### Biaxial strain in the (001) plane as a handle on the mean nearest-neighbour distance of Rb2PdF6 (Fm-3m)

At which biaxial strain in the (001) plane does the mean nearest-neighbour distance of Rb2PdF6 (Fm-3m) reach 2.170 Å, to within 0.001 Å? We answer this with rev-vdW-DF2 calculations in CP2K 2026.2. Keep in mind that runs can be done only at -3, -2, -1 and 0 %.

Our first run is at −1 %. It yields 2.184 Å. Our value is too high. It is known that stretching a crystal usually moves its atoms apart. Following that, we try −2 % and obtain 2.178 Å. From the last two runs, a linear estimate places the target at about −3.3 %. At −3 %, the nearest available setting, we obtain 2.170 Å. That is within the tolerance, which ends the search after three runs.